Our question is this: which share of Pt replaced by Pd brings the lattice parameter c of Pt8Si7Ge (Pm) to 6.1569 Å, to within 0.0100 Å? To find out, we run calculations with PET-MAD-S 1.6 in UPET 0.3.1. For this question, the runs are limited to 0, 12.5, 62.5, 75 and 100 %. Other settings cannot be computed here.

For a start, we try 0 %, which gives 5.9719 Å. Here is what we know so far: the first run used the end of the range, and its value is too low. The remaining settings all lie on one side of it. Trying 12.5 % next, we get 6.0096 Å. A linear estimate based on the last two runs points to about 61 %. At 62.5 %, the nearest available setting, the result is 6.1213 Å. The linear estimate from the last two runs is about 78 %. The closest setting we can use is 75 %, which gives 6.1587 Å. That is close enough to the target of 6.1569 Å, so the search stops here after four runs.